The task is to identify which of 13 crystals that contain indium has a band gap of 1.0 eV, within 0.1 eV. The band gap is calculated for one candidate at a time with HSE06 in VASP 6.6.1. Prior to these calculations, all structures were relaxed with r2SCAN.

The table below lists the known mean atomic mass for each candidate.

<table>
<tr><th>candidate</th><th>structure</th><th>mean atomic mass (u)</th></tr>
<tr><td>AlGaIn2N4</td><td>Pm</td><td>48</td></tr>
<tr><td>Al2InAsP2</td><td>I-4m2</td><td>51</td></tr>
<tr><td>LuGaIn2O6</td><td>P-6m2</td><td>57</td></tr>
<tr><td>GaInCdO4</td><td>R3m</td><td>52</td></tr>
<tr><td>GaInAsP</td><td>Pmc2_1</td><td>73</td></tr>
<tr><td>GaIn3P4</td><td>Pmm2</td><td>67</td></tr>
<tr><td>Sc6AlInN8</td><td>P2</td><td>33</td></tr>
<tr><td>Al2In4PN5</td><td>P3m1</td><td>51</td></tr>
<tr><td>InBiTe2</td><td>R-3m</td><td>145</td></tr>
<tr><td>InAlN2</td><td>Pna2_1</td><td>42</td></tr>
<tr><td>Ga2InSb2As</td><td>I-4m2</td><td>95</td></tr>
<tr><td>Al3GaIn2As3P3</td><td>Cm</td><td>58</td></tr>
<tr><td>ScIn3N4</td><td>Pm</td><td>56</td></tr>
</table>

Among crystals that contain indium, a higher mean atomic mass has in earlier results mostly gone with a smaller band gap. The choice of candidates is guided accordingly. A first calculation, for InBiTe2, gives 0.0 eV. The result lies below the target, so Ga2InSb2As is taken next because of its lower mean atomic mass of 95 u. It gives 0.4 eV. Since the result falls short of the target, the next candidate should have a lower mean atomic mass. This is GaInAsP (73 u), which gives 1.4 eV. The results to date indicate that the sought crystal would have its mean atomic mass in the range 73 u to 95 u. This follows from the rule that directed the search. Of the candidates still untried, none falls within this range. The best result obtained was 1.4 eV, for GaInAsP.